The aim is to find the share of Sn replaced by Ge at which the formation energy of Sn2BrN (single layer) reaches -0.147 eV/atom, within 0.004 eV/atom. Calculations with PBE in Quantum ESPRESSO 7.5 answer this. The set of possible settings was limited to 0, 25, 50, 75 and 100 %.

The starting point is 75 %. It gives -0.072 eV/atom. The value is too high. A single run cannot show the trend, so we also run at 100 %. That gives -0.066 eV/atom. Reversing direction, we run at 50 %. It returns -0.100 eV/atom. Moving further in the same direction, we run at 25 %. It returns -0.121 eV/atom. The target has not yet been reached in this direction. We go on to 0 %. The result is -0.144 eV/atom. This is close enough to the target value of -0.147 eV/atom. The search therefore ends.